Finding the share of Br replaced by Cl that gives CsSnBr3 (Pnma) a chosen lattice parameter b

We want to find the share of Br replaced by Cl at which CsSnBr3 (Pnma) has a lattice parameter b of 4.50 Å, give or take 0.01 Å. To do so, we run calculations with r2SCAN in the unnamed plane-wave code. The calculations can only be carried out at a fixed set of settings, namely 0, 16.7, 58.3, 91.7 and 100 %.

We begin at 91.7 %, which gives 4.32 Å. That is too low, and a single run does not show which way to move, so a second run is made at 16.7 %. It gives 4.46 Å.

Still short of the target, we push on to 0 %. The run there yields 4.50 Å. The value now falls within the accepted range around the target, so the search is complete after three runs.

A summary of all these runs, in the order in which they were made, is given in the table.

| share replaced (%) | b (Å) |
|---|---|
| 91.7 | 4.32 |
| 16.7 | 4.46 |
| 0 | 4.50 |